At which strain along [001] under uniaxial stress does the transverse strain of Ta3Si2Ge4 (C222) reach 0.208 %, within 0.040 %? To answer this, we ran PBEsol calculations in VASP. Runs exist for -2, -1, +1 and +2 % and for no other settings.

We start at −2 %, which gives 0.393 %. So far the result is too high. We know that a crystal that is stretched in one direction usually shrinks across it, so the search moves to +1 %. That run gives −0.184 %. The last two points, joined by a straight line, hit the target at about −1.0 %. At −1 %, the nearest setting on offer, the result is 0.191 %. That is within the tolerance, so the search stops here.